Which of the films that contain scandium has the wanted minimum direct gap

We have 11 films that contain scandium and want one whose minimum direct gap is 1.38 eV, plus or minus 0.06 eV. One candidate at a time, we calculate it with r2SCAN+rVV10 in the unnamed plane-wave code. Earlier calculations give us the mean nearest-neighbour distance for each candidate. They are collected here:

| candidate | crystal structure | film | mean nearest-neighbour distance (Å) |
|---|---|---|---|
| ScN(110) | zinc blende | 5.1 Å | 2.035 |
| YSc2In2N5(010) | Imm2 | 9.2 Å | 2.261 |
| Sc2GeTe3Se(010) | Imm2 | 14.5 Å | 2.712 |
| Y2ScGaN4(11-20) | R3m | 6.6 Å | 2.079 |
| ScIn2Cu3O6(010) | C2/m | 14.8 Å | 1.894 |
| ScAlN2(010) | Pna2_1 | 3.4 Å | 1.843 |
| YScIn2N4(11-20) | – | 7 Å, Y at the surface | 2.105 |
| YScInN3(110) | I4mm | 7.0 Å | 2.246 |
| Ba3Sc2O6(101) | I4/mmm | 4.0 Å | 2.165 |
| ScInN2(110) | P4/mmm | 9.1 Å | 2.223 |
| ScAl2InO6(010) | P2_1/c | 7.7 Å | 1.811 |

So for films that contain scandium, the earlier results suggest a rule: when the mean nearest-neighbour distance is larger, the minimum direct gap is mostly smaller. We use that to pick candidates. We start with Sc2GeTe3Se(010), and its minimum direct gap comes out at 0.56 eV. Since that's too low, we look for a smaller mean nearest-neighbour distance. For YSc2In2N5(010) the mean nearest-neighbour distance is 2.261 Å, and the result is 1.38 eV. That is within the tolerance, so this crystal is the one we were looking for, found after two runs.